## Pressure as a control on the lattice parameter a of LaFeSi (P4/nmm)

The study seeks the pressure at which LaFeSi (P4/nmm) has a lattice parameter a of 3.999 Å, within 0.007 Å. We run PBEsol in the unnamed plane-wave code to find it. Runs are available at 0, 5, 10 and 15 GPa and at no other setting.

At 0 GPa, the first calculation yields 4.046 Å. The value so far is too high. Since pressure usually shortens the lattice parameters, the search moves to 5 GPa, which gives 3.999 Å. The result lies within the tolerance, which ends the search after two runs.